**Crystals that contain sulfur screened by density of states near the Fermi level**

Out of 8 crystals that contain sulfur, one with a density of states near the Fermi level of 0.20 states/eV per atom is sought, within 0.01 states/eV per atom. Each candidate is calculated in turn with PBEsol in CP2K 2026.2. Before these calculations, the structures had been relaxed with LDA. For each candidate, the mean atomic mass is already available:

```
candidate,structure,mean atomic mass (u)
Ba2ScSbS6,Fm-3m,63.4
Ba2BiSbS6,Fm-3m,79.8
Zr2HfS6,Immm,61.5
ZnHgS2,R-3m,82.5
Ba2SbAsS6,Fm-3m,66.4
AgAuSeS,R3m,104.0
Ba2GaSbS6,Fm-3m,65.9
CdHgS2,R-3m,94.3
```

Previous results for crystals that contain sulfur suggest a link: a higher mean atomic mass mostly comes with a higher density of states near the Fermi level. The choice of candidates follows this.

1. First comes Ba2SbAsS6, with a density of states near the Fermi level of 0.47 states/eV per atom.
2. The value lies above the target, so the next candidate needs a lower mean atomic mass. Zr2HfS6, with 61.5 u, gives 0.20 states/eV per atom.

This crystal meets the target, which ends the search after two runs.